The target is a mean nearest-neighbour distance of 2.5193 Å for Zn5Hg3Se8 (Pm), with a tolerance of 0.0009 Å. The setting varied is the biaxial strain in the (001) plane. Each run uses PBE in VASP 6.6.1. The set of possible settings was limited to -1, 0, +1 and +2 %.

A first calculation at 0 % returns 2.5260 Å. The value obtained so far is too high. Since stretching a crystal usually moves its atoms apart, the search moves to -1 %. This run gives 2.5199 Å. The tolerance is met, and the search stops after two runs.